Which of 12 phosphorus-doped crystals has a substitution energy of 6.484 eV, within 0.300 eV, is determined by calculating the substitution energy for one candidate at a time with PBEsol in the unnamed plane-wave code.

Values of change in volume per atom from earlier calculations are available for all candidates. They are given below.

```
candidate   crystal structure                     defect  change in volume (%)
WB3                      R-3m  P-doped, cell of 32 atoms                 2.568
Cd3SeS2                    Cm  P-doped, cell of 36 atoms                −0.753
Bi2Se                   P-3m1  P-doped, cell of 36 atoms                −1.305
Mg3Nb6O11               P-3m1  P-doped, cell of 40 atoms                 2.843
YC2                    I4/mmm  P-doped, cell of 24 atoms                 2.667
Sr3V2O8                  R-3m  P-doped, cell of 52 atoms                 3.783
BeCd3S4                 P-43m  P-doped, cell of 32 atoms                 0.107
Cu3AsS4                 I-42m  P-doped, cell of 32 atoms                −1.465
Si2GeC                   P3m1  P-doped, cell of 36 atoms                −0.767
Ga3InAs4                  R3m  P-doped, cell of 48 atoms                −0.471
AlGa3In2N6               P3m1  P-doped, cell of 48 atoms                 2.675
ZnGeO3                   Pnma  P-doped, cell of 40 atoms                 4.322
```

The choice is guided by earlier results for phosphorus-doped crystals, in which a larger change in volume per atom mostly came with a higher substitution energy.

The first candidate is P-doped YC2, with a calculated substitution energy of 0.403 eV.

With the result too low, P-doped ZnGeO3 is calculated next, as its change in volume per atom of 4.322 % is larger. The value obtained is 6.205 eV.

This crystal is therefore the one sought, and the search ends after two runs.